Which biaxial strain in the (001) plane gives Al2NiCu (P4/mmm) a density of 5.689 g/cm³, to within 0.007 g/cm³? We find out by calculating with PW91 in SIESTA. Here the calculations cover 0, +1.2, +2.4 and +3.6 % and no other settings.

Running first at 0 %, we get 5.737 g/cm³.

Right now we are too high. Here the physics helps: stretching a crystal usually lowers its density. That points us to +1.2 %, which gives 5.689 g/cm³. This one lands close enough to 5.689 g/cm³, inside the tolerance, and the search ends.